Tuning the pressure of PbTe (rock salt) by volume per atom

Using BHLYP in VASP, we looked for the volume per atom at which the pressure of PbTe (rock salt) comes to 5.5 GPa, allowing a deviation of 0.3 GPa. The available runs are restricted to 31.706, 32.38, 35.079 and 35.753 Å³, and intermediate settings were not computed.

Starting at 35.753 Å³, we obtain 0.3 GPa.
So far the result is too low. Because a smaller volume means a higher pressure, the search continued with 35.079 Å³ and obtained 1.1 GPa.
By a linear estimate from the last two results the target lies near 31.37 Å³, so the next run was at 31.706 Å³, the closest available, giving 6.8 GPa.
A linear estimate from the last two runs points to about 32.48 Å³. We used 32.38 Å³, as near to this as possible, and found 5.4 GPa.
That is close enough to the target, 5.5 GPa, and the search stops here after four runs.